## Which of the crystals of space group C2 that contain nitrogen reaches the wanted band gap

Using VASP with PBEsol, the workflow calculates the band gap of 12 crystals of space group C2 that contain nitrogen one by one until it finds a value of 0.59 eV, within 0.08 eV. Each candidate's mean atomic mass is already known and serves as a guide. The values are listed below.

| candidate | mean atomic mass (u) |
|---|---|
| Y4N3F3 | 45.5 |
| Ta3Nb3PN5 | 76.9 |
| Zr2Hf2TaNbN6 | 74.8 |
| Al2In5N7 | 51.9 |
| ScGa2InB4N8 | 28.4 |
| ZrHf2Si2GeN8 | 49.2 |
| MgGePb2N4 | 70.9 |
| Mg3Zn3Al4N8 | 27.2 |
| HfTi5C2N2 | 47.0 |
| Ca3Mg3N4 | 24.9 |
| Mg3Zn3In4N8 | 46.7 |
| Mg3Zn3Ga4N8 | 36.7 |

Earlier results for crystals of space group C2 that contain nitrogen indicate that a higher mean atomic mass mostly goes with a smaller band gap, and the workflow uses this to choose among the candidates.

Beginning with Y4N3F3, the workflow obtains a band gap of 1.62 eV. Since the result lies above the target, a crystal with a higher mean atomic mass is taken next: MgGePb2N4, at 70.9 u, which gives 0.00 eV. The result falls short of the target, so the search moves to Al2In5N7, whose mean atomic mass of 51.9 u is lower. It gives 0.54 eV. After three runs, Al2In5N7 gives 0.54 eV, close enough to 0.59 eV to end the search.